The task is to find, among 10 sulfur vacancies, a crystal whose defect formation energy is 1.235 eV within 0.080 eV. Each candidate is calculated in turn with SevenNet-l3i5+D3(BJ), using SevenNet. Earlier calculations give the maximum shift of a host atom of each candidate:

| candidate | crystal structure | defect | max. shift of a host atom (Å) |
|---|---|---|---|
| Mo2SeS3 | P3m1 | S vacancy (site 3 of 3), cell of 23 atoms | 0.076 |
| BiSbS3 | C2 | S vacancy (next to 1 Bi and 1 Sb), cell of 29 atoms | 1.425 |
| Hf2TiS6 | P-3m1 | S vacancy (site 2 of 3), cell of 35 atoms | 0.254 |
| WS2 | P6_3/mmc | S vacancy, cell of 23 atoms | 0.043 |
| WMo3S8 | Pmm2 | S vacancy (site 1 of 4), cell of 23 atoms | 0.058 |
| BiSb3Te3S3 | Cm | S vacancy (next to 2 Bi), cell of 29 atoms | 0.136 |
| ZrHfS4 | P-3m1 | S vacancy (next to 3 Hf), +1.5% biaxial strain in the (0001) plane, cell of 23 atoms | 0.178 |
| Ga2In2Se3S | P3m1 | S vacancy, cell of 31 atoms | 0.327 |
| W3Se2S4 | P3m1 | S vacancy (site 1 of 4), cell of 35 atoms | 0.116 |
| ZnIn2S4 | R3m | S vacancy (next to 4 In), cell of 27 atoms | 1.235 |

Earlier results hold a useful trend for sulfur vacancies. Their defect formation energies mostly fall as their maximum shifts of a host atom rise, so a larger maximum shift of a host atom points to a lower defect formation energy, and this guides the choice. For the first candidate, the S vacancy in Ga2In2Se3S, the result is 2.382 eV. This is too high, so the next candidate has a larger maximum shift of a host atom: the S vacancy in ZnIn2S4, at 1.235 Å. It gives 1.638 eV. The value exceeds the target. A crystal with a larger maximum shift of a host atom is next, the S vacancy in BiSbS3 with 1.425 Å, and it gives 1.235 eV. The match is within the tolerance, so the search over crystals is complete.